**Adjustment of thickness of a film with (110) faces for a prescribed ionisation energy of BAs (zinc blende)**

At which thickness of a film with (110) faces does the ionisation energy of BAs (zinc blende) reach 5.40 eV, within 0.01 eV? This is determined by calculations with HSE06@PBE in GPAW. The crystal structures had been relaxed with PBEsol before these calculations. No settings other than 6.7, 11.8, 16.9 and 21.9 Å were considered in the calculations.

The first run, at 6.7 Å, gives 5.61 eV.

A value that was too high was obtained in the first run, which used one of the two extreme settings. The remaining candidates all lay on one side, and 11.8 Å was taken next. The result was 5.45 eV.

The direction of the last step was correct, but the step was too small. A run at 16.9 Å, further in the same direction, gives 5.40 eV.

The deviation from the target is within the tolerance. The search was therefore closed.